# Finding the biaxial strain in the (100) plane that gives In3Se2S (Cm) a set mean nearest-neighbour distance

The task is to set the biaxial strain in the (100) plane so that the mean nearest-neighbour distance of In3Se2S (Cm) is 2.5734 Å, give or take 0.0005 Å. We use LDA calculations in CP2K. Only the following settings are possible for the runs: -1, 0, +1 and +2 %.

At 0 %, the first run gives 2.5683 Å. The value so far is too low. We know that stretching a crystal usually moves its atoms apart. So the next run used +1 %. It gave 2.5718 Å.

The last step helped, but it was too small. The next run is at +2 %, further on. It gives 2.5737 Å. This result is within the tolerance. The search took three runs in total. To reach exactly 2.5734 Å, interpolation between the runs suggests a setting of about +1.84 %.